9 crystals of space group P321 that contain nitrogen are candidates. Target lattice parameter a: 5.104 Å, within 0.006 Å. Each is calculated in turn with MACE-MPA-0 in MACE. Mean atomic mass, already known, for each candidate:

| candidate | mean atomic mass (u) |
|---|---|
| Ta5Cr5N12 | 60.58 |
| TiNbN2 | 42.20 |
| Ta5V5N12 | 60.34 |
| NbMoN2 | 54.22 |
| TaNbN2 | 75.47 |
| NbVN2 | 42.97 |
| Ta5Nb5N12 | 69.88 |
| Co3Ni3N2 | 47.61 |
| Ta5W5N12 | 90.55 |

Among crystals of space group P321 that contain nitrogen, a higher mean atomic mass has mostly gone with a larger lattice parameter a in earlier results. The choice follows this.

Beginning with Ta5Nb5N12, the result is 5.242 Å. This is too high, so a crystal with a lower mean atomic mass is taken next: Ta5V5N12, whose mean atomic mass is 60.34 u. It gives 5.107 Å. This crystal lies within tolerance of the target, and the search is complete.